## Finding the share of Ga replaced by Gd at which Ga2O3 (R-3c) reaches the wanted mean nearest-neighbour distance

At which share of Ga replaced by Gd does the mean nearest-neighbour distance of Ga2O3 (R-3c) come to 2.06 Å, within 0.02 Å? We answer this with HSE06 calculations in the unnamed plane-wave code. Calculations can be run at 0, 25, 50, 75 and 100 % and at no other settings.

At 50 %, the first run gives 2.01 Å. Too low. One point gives no direction, so the second run is at 100 %, giving 2.28 Å.

Since the target falls between 50 % and 100 %, we try 75 % and get 2.10 Å. The target of 2.06 Å lies between the results for 50 % and 75 %, which are neighbouring settings, but neither result is within tolerance. The closest is 75 %, with 2.10 Å. A straight line between the two results reaches the target at about 64 %.